The question is which of 9 crystals of space group R-3m reaches a bulk modulus of 263.33 GPa to within 8.00 GPa. Candidates are calculated one after another with PET-OMAD-S in UPET. Values of mean nearest-neighbour distance from earlier calculations are given for all candidates in the table below.

```
candidate  mean nearest-neighbour distance (Å)
ScGaN2                                   2.163
Cd6As3P                                  2.682
ZnSiN2                                   1.984
Sr2BrN                                   2.758
InTlS2                                   2.768
TaW6Mo                                   2.736
YSc3P4                                   2.656
NaTaN2                                   2.200
ZrHf4C5                                  2.307
```

Among crystals of space group R-3m, earlier calculations indicate that a larger mean nearest-neighbour distance usually goes with a lower bulk modulus, and the search is guided accordingly.

The calculation of Cd6As3P, as first candidate, yields 59.15 GPa.

Too low. Moving to a smaller mean nearest-neighbour distance, the search takes ScGaN2, whose mean nearest-neighbour distance is 2.163 Å, and obtains 219.25 GPa.

The last two results, taken on a straight line, point to a mean nearest-neighbour distance of about 2.020 Å. The next candidate is therefore ZnSiN2 (1.984 Å), giving 258.80 GPa.

This crystal meets the target of 263.33 GPa, which concludes the search after three runs.